Selection from crystals that contain germanium by bulk modulus

Among 13 crystals that contain germanium, a crystal with a bulk modulus of 71.02 GPa, within 5.00 GPa, was sought. The bulk modulus was calculated for one candidate at a time with PET-OMat-S in UPET.

For each candidate, the mean nearest-neighbour distance is available from earlier calculations and is given in the following table.

```
candidate              mean nearest-neighbour distance (Å)
Co3Ge2Se2 (R-3m)                                      2.38
Ta2PtWSiGe3 (Pm)                                      2.55
Co2Si3Ge (Pn-3m)                                      2.36
Si6GeSn5 (P31m)                                       2.49
La2Zn3Ni3PdGe3 (P3m1)                                 2.64
Ti3Pd3Si2Ge (P-62m)                                   2.53
Ge4SeS3 (Cmmm)                                        2.73
CrGeTe2 (P-3m1)                                       2.91
Co3SiGe (P-6m2)                                       2.29
SiGeSn4N8 (Pm)                                        1.91
Si3GeC4 (P3m1)                                        1.90
SrMoGeO6 (P312)                                       2.00
Ti2V2Si3Ge (Pm)                                       2.48
```

Among crystals that contain germanium, a larger mean nearest-neighbour distance has mostly gone with a lower bulk modulus in earlier results, and the selection was made accordingly.

The first candidate is Co2Si3Ge, with a bulk modulus of 156.39 GPa. The result is too high. The next candidate, CrGeTe2, has a larger mean nearest-neighbour distance (2.91 Å) and gives 52.69 GPa. The linear estimate from the last two results is a mean nearest-neighbour distance of about 2.81 Å. The closest remaining candidate is Ge4SeS3, with 2.73 Å, and it yields 60.12 GPa. Connecting the last two results by a straight line gives a mean nearest-neighbour distance of about 2.47 Å for the target. The next candidate, Ti2V2Si3Ge (2.48 Å), gives 148.96 GPa. From a straight line through the previous two results, the target corresponds to a mean nearest-neighbour distance of about 2.70 Å. La2Zn3Ni3PdGe3, at 2.64 Å, is nearest among those left. Its result is 93.74 GPa. The search was stopped after five runs. According to the results so far and the rule used to select candidates, the sought crystal should have a mean nearest-neighbour distance in the range 2.64 Å to 2.73 Å. No untried candidate lies in this range, and the closest value obtained was 60.12 GPa, for Ge4SeS3.